A wanted volume per atom for MnAlCoSi (F-43m), reached by changing the strain along [111] under uniaxial stress

The volume per atom of MnAlCoSi (F-43m) should reach 11.247 Å³ within 0.006 Å³. The strain along [111] under uniaxial stress is varied to find the point. Method: PET-OMat-S, program: UPET 0.3.1. The choice is limited to -0.75, 0, +0.75 and +1.5 %. Runs at other settings are not possible.

At 0 %, the first calculation gives 11.174 Å³. The value so far is too low. It is known that stretching a crystal usually gives it more volume. So the next setting is +0.75 %. It gives 11.211 Å³. The last two points on a straight line give about +1.48 % for the target. The run goes to +1.5 %, the nearest option, and gives 11.249 Å³. The target was 11.247 Å³. This result is within the tolerance. No further runs are needed.